Search for the pressure that gives Ca2SiO4 (I4/mmm) the wanted lattice parameter c

Using VASP 6.6.1 with rMS-RPBEl, a series of runs for Ca2SiO4 (I4/mmm) was made to locate the pressure that gives a lattice parameter c of 11.722 Å to within 0.010 Å. At 0, 4, 8 and 16 GPa, and at no other setting, runs could be performed.

The search begins at 0 GPa, where the result is 11.800 Å. So far the result is too high, and pressure usually shortens the lattice parameters. The search therefore moves to 8 GPa, where the value is 11.642 Å. Joining the last two runs by a straight line gives an estimate of about 3.9 GPa, and the closest setting that can be used, 4 GPa, gives 11.717 Å. With this value inside the tolerance, the search is complete.

All runs described above are listed below in the order in which they were made.

| pressure (GPa) | c (Å) |
|---|---|
| 0 | 11.800 |
| 8 | 11.642 |
| 4 | 11.717 |